TiCo2IrSi4 (Pm): the pressure required for a prescribed change in volume per atom

The aim was to find the pressure that brings the change in volume per atom of TiCo2IrSi4 (Pm) to −2.0 %, within a tolerance of 0.2 %, on the basis of PBEsol calculations carried out in GPAW. Runs can be carried out only at 4, 8, 12 and 16 GPa, with no intermediate settings.

A first calculation at 16 GPa gives a value of −6.7 %. With the first run placed at one end of the range of settings and its result too low, all remaining candidates lie on a single side. Among them, 8 GPa comes next, and it gives −3.7 %.

The linear estimate based on the last two runs is about 3.5 GPa, and the closest setting that can be used, 4 GPa, gives −2.0 %. With this result inside the tolerance, the search stops, having taken three runs in total.